This section searches 10 crystals that contain gallium for one with an effective electron mass of 0.08 mₑ within 0.02 mₑ. Each candidate's effective electron mass is calculated in turn with LDA, using CP2K. Prior to these calculations, all structures had been relaxed using PBEsol.

Earlier calculations give the following values of minimum direct gap for the candidates.

| candidate | minimum direct gap (eV) |
|---|---|
| Ga4CdSnO8 (F-43m) | 1.415 |
| Zn2Al3GaO8 (Cm) | 2.277 |
| GaInO3 (R32) | 1.708 |
| YScGa2O6 (R3) | 3.514 |
| GaIn3O6 (R3) | 1.400 |
| MgScGaO4 (R3m) | 3.221 |
| Ga5As2P3 (R3m) | 0.866 |
| Al2Ga4SbAs4P (C2) | 0.493 |
| YSc2Ga3N6 (C2) | 1.666 |
| YGa4BN6 (P3m1) | 1.801 |

For crystals that contain gallium, previous results indicate that the effective electron mass is mostly larger where the minimum direct gap is larger, and the search makes use of this.

First to be calculated is YGa4BN6, with an effective electron mass of 0.23 mₑ. Since the result is above the target, Ga5As2P3 is chosen next for its smaller minimum direct gap of 0.866 eV. Its result is 0.07 mₑ. That matches the target of 0.08 mₑ to within tolerance, so this crystal is the one sought, found after two runs.